The target is a mean nearest-neighbour distance of 2.5311 Å ± 0.0006 Å for MnSb2S4 (C2/m). The biaxial strain in the (001) plane is varied and each setting is evaluated with rev-vdW-DF2 in VASP. Calculations are available only at the following settings: -1.5, -0.75, 0, +0.75 and +1.5 %.

The first setting, 0 %, yields 2.5268 Å. The value falls short of the target, and the direction of change is not yet known. A run at −0.75 % gives 2.5307 Å. This lies within the tolerance, and the search ends.